Crystals that contain oxygen screened by density

Calculations with LDA in Quantum ESPRESSO 7.5 were made for one candidate after another, to find among 13 crystals that contain oxygen one with a density of 6.04 g/cm³ within 0.20 g/cm³.

The known values of mean atomic mass for the candidates were:

```
candidate	structure	mean atomic mass (u)
KLaSn2O6	P4/mmm	51.14
SnO2	rutile	50.24
SrCuO2	P4/mmm	45.79
SiO2	P4_2/mnm	20.03
KHgAs3O6	R3	50.95
CsTaO3	cubic perovskite	72.37
BaNbO3	cubic perovskite	55.65
GaCo2CuO4	C2/m	39.39
SrZrSeO2	P4/mmm	57.96
MoGeO4	I-4m2	38.76
SrCdO2	P4/mmm	58.01
WO2	fluorite	71.95
MoTeO6	P4mm	39.94
```

Earlier results for crystals that contain oxygen had shown that those with a higher mean atomic mass mostly had a higher density. This guided the choice of candidates. MoGeO4 was calculated first and gave 5.62 g/cm³. This was too low, so a crystal with a higher mean atomic mass came next: MoTeO6, with 39.94 u. It gave 4.75 g/cm³. The result for MoTeO6 moved away from the target, against the rule of thumb, so the mean atomic mass was not all that counted. The search went on. A result that low called for a higher mean atomic mass. The next candidate, SrCuO2, with a mean atomic mass of 45.79 u, gave 6.10 g/cm³. This crystal was the one sought, and no further candidates were examined.